For InSb (zinc blende), the share of In replaced by Ga is varied until the volume per atom is 31.834 Å³ within 0.300 Å³. All runs use rev-vdW-DF2 in CP2K 2026.2. The available settings are limited to 0, 25, 50, 75 and 100 %.

The search starts at 25 %, with a result of 34.960 Å³. This is too high, and one run does not show which way to go. A second run at 0 % gives 36.609 Å³. Taking the last two runs as a straight line, the target falls at about 72 %. The closest setting available, 75 %, yields 31.758 Å³. This is within the tolerance. The search is complete after three runs.

The runs, in the order in which they were carried out, are as follows.

```
share replaced (%)  volume per atom (Å³)
25                                34.960
0                                 36.609
75                                31.758
```